Target: volume per atom of MgZnO2 (R3m) equal to 11.719 Å³, tolerance 0.020 Å³. Variable: biaxial strain in the (10-10) plane. Method: PBEsol. Program: VASP. Runs are available only at the following settings: -2.25, -1.5, -0.75 and 0 %.

The first run is made at 0 % and gives 11.858 Å³. Because stretching a crystal usually gives it more volume, and the value obtained so far is too high, the search moves to -1.5 %. This run gives 11.684 Å³. The target is bracketed by -1.5 % and 0 %. Run at -0.75 %, in between: 11.771 Å³. Result of the search: no suitable setting. The target value 11.719 Å³ lies between the results for the neighbouring settings -1.5 % and -0.75 %. Of these, -1.5 % is closer, at 11.684 Å³. Interpolating linearly between them places the target near -1.20 %.